### Finding the biaxial strain in the (100) plane that gives PtReTe2S2 (Imm2) a wanted mean nearest-neighbour distance

Question: what biaxial strain in the (100) plane gives PtReTe2S2 (Imm2) a mean nearest-neighbour distance of 2.4550 Å, within 0.0005 Å? Runs at several settings with PBEsol in VASP 6.6.1 answer it. The calculations are limited to -2, -1, 0, +1 and +2 %, and no other settings are possible.

We start at +2 % and obtain 2.4622 Å.

The value so far is too high. Since stretching a crystal usually moves its atoms apart, the next setting should lie on the side that corrects this, so the next run uses +1 %. It gives 2.4593 Å.

That moved toward the target without reaching it. Going further, to 0 %, gives 2.4569 Å.

A straight line through the last two runs reaches the target at about -0.8 %. The nearest available setting is -1 %, which gives 2.4548 Å.

This is within the tolerance, so the search stops here.

All runs from this search are collected below in the order they were carried out.

| strain (%) | mean nearest-neighbour distance (Å) |
|---|---|
| 2 | 2.4622 |
| 1 | 2.4593 |
| 0 | 2.4569 |
| -1 | 2.4548 |